At which biaxial strain in the (100) plane does ZrHf2TiN4 (C2/m) attain a density of 10.81 g/cm³, to within 0.04 g/cm³? This was determined from PBEsol calculations performed with VASP 6.6.1. Calculations are available only at the following settings: -3, -1.5, 0, +1.5 and +3 %.

The first run, at +3 %, gives 10.04 g/cm³. Because stretching a crystal usually lowers its density, a value that is too low indicates on which side the target lies. The next run was therefore made at +1.5 % and yielded 10.22 g/cm³. From a linear estimate based on the last two runs, the target should be reached near -3.4 %. The run at -3 %, the nearest available setting, gives 10.79 g/cm³. With 10.79 g/cm³ at -3 %, the target of 10.81 g/cm³ is reached after three runs.